We look for the biaxial strain in the (001) plane that brings the volume per atom of Zr6Al2CO (C2/m) to 17.55 Å³ (tolerance 0.04 Å³), calculating with PBEsol in Quantum ESPRESSO. Calculations can be done at -1.2, 0, +1.2 and +2.4 % and at no other setting.

A first run at 0 % comes out at 17.25 Å³. So far the result is too low. We know that stretching a crystal usually gives it more volume. That points to +1.2 %, which gives 17.53 Å³. Close enough to the target of 17.55 Å³. The search ends after two runs.